Our question: at what share of Cd replaced by Hg does the density of CdAs2 (I4_122) reach 7.044 g/cm³, within 0.080 g/cm³? We answer it with PET-OMat-S calculations in UPET. Our choice is limited to 0, 25, 50, 75 and 100 %. Any other setting is outside what we can compute.

First try: 50 %. This gives 6.248 g/cm³. Too low. We need a second point to see which way the value moves. At 25 % it is 5.856 g/cm³. The value moved away from the target. We reverse and run at 75 %. This gives 6.630 g/cm³. We are closer, yet not there. Going further, to 100 %, we get 6.999 g/cm³. That meets the tolerance. No further runs are needed.

The runs above are summarised below. Read the table from top to bottom to follow the order of work.

```
share replaced (%)  density (g/cm³)
50                            6.248
25                            5.856
75                            6.630
100                           6.999
```